We look for the biaxial strain in the (001) plane at which GaP (zinc blende) has a minimum direct gap of 2.652 eV (to within 0.020 eV), using G0W0@PBE in VASP. We used structures previously relaxed at the PBEsol level. Runs can be performed at -1.6, -0.8, 0, +0.8 and +1.6 %, but not at any intermediate setting.

Starting at +1.6 %, we obtain 2.512 eV.
The first run used an end setting of the range and gave a value that is too low, so only settings on one side remain. We therefore continue with +0.8 %, which gives 2.652 eV.
This matches the target of 2.652 eV within the tolerance, so the search ends.